At which share of Ge replaced by Si does the mean nearest-neighbour distance of Mg2Ge (antifluorite) come to 2.7613 Å, within 0.0010 Å? Calculations with PBE in VASP 6.6.1 answer this. At present, the runs are limited to 0, 25, 50, 75 and 100 %.

A first calculation at 25 % yields 2.7660 Å. Too high so far. A single point cannot tell which way the value moves, so another run is made at 0 %, giving 2.7770 Å.

That step moved away from the target. Going to the other side, the run at 75 % gives 2.7577 Å. Following a straight line through the last two points, the target should be reached near 61 %. At 50 %, the closest available setting, the result is 2.7618 Å. This is within the tolerance, so the search ends here.